# Choosing the biaxial strain in the (001) plane that gives Hf2Ge (I4/mcm) a target mean nearest-neighbour distance

The aim is to find the biaxial strain in the (001) plane at which the mean nearest-neighbour distance of Hf2Ge (I4/mcm) reaches 2.755 Å within 0.001 Å. Each run uses PBEsol in the unnamed code. Only the settings -0.75, 0, +0.75 and +1.5 % are available for calculation.

Run 1 is at 0 % and gives 2.745 Å. The search has so far given a value that is too low. We used the fact that stretching a crystal usually moves its atoms apart to choose the next setting. That setting is +0.75 %. The result is 2.750 Å. A linear estimate from the last two runs places the target near +1.50 %. The run at +1.5 %, the nearest available setting, gives 2.755 Å. The target is met within the tolerance. The search ends with this run.